This section looks for the biaxial strain in the (001) plane at which the volume per atom of GaInP2 (P-4m2) is 23.96 Å³, within 0.05 Å³. All runs use PBE in ABINIT. The accessible settings are limited to -1.5, 0, +1.5 and +3 %, and no intermediate values can be run.

A first run at +3 % yields 24.33 Å³. At this stage the value is too high. Given that stretching a crystal usually gives it more volume, 0 % is the setting to try next, and it gives 23.62 Å³. Next, a linear estimate through the last two runs gives about +1.4 %, so the run is made at +1.5 %, the nearest available. It gives 23.98 Å³. That result lies within the tolerance, so the search stops here after three runs.

Below, each run described above appears in the sequence in which it was performed.

| strain (%) | volume per atom (Å³) |
|---|---|
| 3 | 24.33 |
| 0 | 23.62 |
| 1.5 | 23.98 |